Finding the biaxial strain in the (0001) plane that gives Ru (hcp) its target strain normal to the plane

At which biaxial strain in the (0001) plane does the strain normal to the plane of Ru (hcp) hit -0.38 %, within 0.07 %? We find out by running GFN1-xTB calculations in tblite. Keep in mind that the calculations can only be done at -1.6, -0.8, +0.8 and +1.6 %.

At -1.6 %, the first result is 0.71 %.
So far the result is too high. We know that a crystal that is stretched in a plane usually gets thinner across it, so that points to +0.8 % as the next setting. It gives -0.36 %.
Close enough to the target of -0.38 %, so we are done after two runs.